Which of 12 crystals that contain aluminium has a refractive index of 2.413, to within 0.040? We calculate the refractive index for one candidate at a time, using PBEsol in VASP. From earlier calculations we have the band gap for each candidate. These values are shown below.

| candidate | structure | band gap (eV) |
|---|---|---|
| Sc2AlAg3O6 | C2/m | 2.0 |
| ZnAlAsSe | R3m | 1.3 |
| Al2InAsP2 | I-4m2 | 1.4 |
| Al2CdSe4 | I-4 | 2.0 |
| Al2GaAs2P | Imm2 | 1.3 |
| Sr2TaAlO6 | R-3 | 3.6 |
| Al2Ga2InP5 | Imm2 | 1.3 |
| CaAl2Se4 | I-4 | 2.9 |
| ZnAlInO4 | R3m | 1.8 |
| Sc2AlGaInN5 | Imm2 | 1.4 |
| AlB3N4 | P-43m | 3.4 |
| Al2GaN3 | Immm | 2.6 |

For crystals that contain aluminium, earlier results indicate that band gap and refractive index mostly run against each other. A larger band gap tends to mean a smaller value of refractive index, and we let this steer the search.

For Sc2AlAg3O6, our first candidate, the result is 2.475.

The value lies above the target, so the next candidate should have a larger band gap. We take Al2GaN3, with 2.6 eV, and obtain 2.436.

The result meets the condition, so this is the crystal sought, found after two runs.